In this example, the question is at which number of layers the ionisation energy of MoS2 (P6_3/mmc) reaches 5.62 eV, within 0.02 eV. To answer it, we run calculations with LDA in Quantum ESPRESSO. For the geometry, the structures were taken as relaxed earlier with rVV10. For this question, the allowed settings are 1, 2, 3 and 4 layers. A run at any other setting is not possible.

At 4 layers, the first run comes out at 5.58 eV.

The first run already used a setting at the end of the range, and its value came out too low. That leaves only the settings on one side of it, so the next run uses 2 layers. It gives 5.72 eV.

Between 2 layers and 4 layers the result crosses the target. A run at 3 layers, inside that range, gives 5.62 eV.

Since this lies within the tolerance, no further runs are needed.